Among 11 crystals that contain tin I want to find one with a minimum direct gap of 2.9 eV, within 0.1 eV. The minimum direct gap is computed with PBEsol in the unnamed code for one candidate after another. Earlier calculations give me the formation energy for each candidate, as follows.

| candidate | formation energy (eV/atom) |
|---|---|
| ZnSnO3 (R-3) | −1.5825 |
| Al2Ga2SnO8 (C2/m) | −2.2986 |
| Si4Sn (C2/m) | 0.0813 |
| GeSnTe2 (Cm) | −0.1865 |
| SrHfTiSnO6 (Pmm2) | −2.8698 |
| Ti2SiSnO8 (Cmm2) | −2.6128 |
| BaSrHfSnO6 (Pmmm) | −2.8615 |
| Ba3Hf2SnO9 (P4/mmm) | −3.0597 |
| SnC (zinc blende) | 0.7512 |
| Sr2CaGa3Sn3H3 (R3) | −0.4857 |
| Si2SnO6 (C2) | −2.3424 |

Earlier results tell me that, for crystals that contain tin, the minimum direct gap mostly goes down when the formation energy goes up. This guides which candidate I try next.

The first candidate is SnC. It gives 0.8 eV. Too low, then. I move to ZnSnO3, whose formation energy is lower at −1.5825 eV/atom, and get 1.5 eV. That is too low, so I turn to a crystal with a lower formation energy: Ba3Hf2SnO9, at −3.0597 eV/atom. It gives 2.9 eV. The result lies within the tolerance of the target, which makes this the crystal I wanted.